The task is to find the biaxial strain in the (001) plane at which the Drude plasma energy of MgAg (CsCl type) reaches 8.54 eV, within 0.01 eV. We answer this with r2SCAN calculations in the unnamed code. Runs can only be done at the following settings: 0, +1.5, +3 and +4.5 %.

The first run, at +4.5 %, gives 8.52 eV. The first run used the setting at one end of the range, and its result was too low. That leaves only the settings on one side, so the next run uses +1.5 %, which gives 8.61 eV. With the target between the results at +1.5 % and +4.5 %, the next setting is +3 %, which gives 8.57 eV. Here the search runs out of settings. 8.54 eV lies between what +3 % and +4.5 % give, but both results are outside the tolerance. The nearer one comes from +4.5 %, with 8.52 eV. A straight line between the two results suggests about +3.9 % as the setting that would reach the target.